# Screening crystals of space group R-3m that contain silicon for a chosen longitudinal speed of sound

Among 9 crystals of space group R-3m that contain silicon, we look for a longitudinal speed of sound of 5.89 km/s within 0.07 km/s. Candidates are run one after another, with SevenNet-0 in SevenNet 0.13.0.

Earlier calculations provide the following values of volume per atom for the candidates.

```
candidate	volume per atom (Å³)
NdSiO	19.0
LiCoIrSi	11.6
GdSiO	17.6
NiRuSi4	14.3
CoNi4Si10	13.3
Co3RuSi8	13.4
Si3Ge3N8	9.3
Co4NiSi10	12.9
Nb2SiC	14.3
```

We use a trend from earlier results for crystals of space group R-3m that contain silicon: where the volume per atom is larger, the longitudinal speed of sound is mostly lower.

First candidate: NiRuSi4, with 5.25 km/s. Below target. Co4NiSi10 has a smaller volume per atom, 12.9 Å³, and gives 5.93 km/s. That matches 5.89 km/s. The search ends after two runs.